Si2GeO6 (C222): the mean nearest-neighbour distance as a function of the biaxial strain in the (100) plane

The aim is to find the biaxial strain in the (100) plane at which Si2GeO6 (C222) has a mean nearest-neighbour distance of 1.626 Å, to within 0.001 Å. Each run uses rigid-ion Morse in LAMMPS. Results can be obtained at -1.2, 0, +1.2 and +2.4 %, but not at intermediate settings.

The first run, at 0 %, gives 1.615 Å. The value so far is too low. Since stretching a crystal usually moves its atoms apart, the next setting is +1.2 %. It gives 1.621 Å. A linear estimate from the last two results puts the target near +2.2 %. The closest setting available, +2.4 %, gives 1.626 Å. This meets the tolerance. The search is complete.